Crystals of space group I-4: search by Debye temperature

The task is to find, among 14 crystals of space group I-4, one with a Debye temperature within 20.00 K of 280.41 K. Each candidate requires a separate PBE calculation in the unnamed plane-wave code.

Values of volume per atom for the candidates, from earlier calculations:

| candidate | volume per atom (Å³) |
|---|---|
| GaInHgTe4 | 35.88 |
| In2CuAgSe4 | 27.12 |
| Si5GeC4 | 12.23 |
| Ga2HgS4 | 23.69 |
| Mg2SiSnN4 | 12.49 |
| Zn2SiGeAs4 | 22.81 |
| WMoPb2O8 | 15.63 |
| Zr2SiGeO8 | 10.42 |
| LiIn2CuS4 | 22.51 |
| AlInCu2Se4 | 23.78 |
| GaInCdSe4 | 28.37 |
| Ga2HgTe4 | 33.68 |
| ZnAl2Se4 | 24.84 |
| Hf2SiGeO8 | 10.31 |

Earlier results for crystals of space group I-4 show that those with a larger volume per atom mostly have a lower Debye temperature. This guides the choice of the next candidate.

1. The first candidate is Mg2SiSnN4, with a Debye temperature of 613.64 K.
2. Since the value lies above the target, ZnAl2Se4 is chosen for its larger volume per atom of 24.84 Å³. It yields 272.72 K.

This crystal is the one sought, and the search ends after two runs.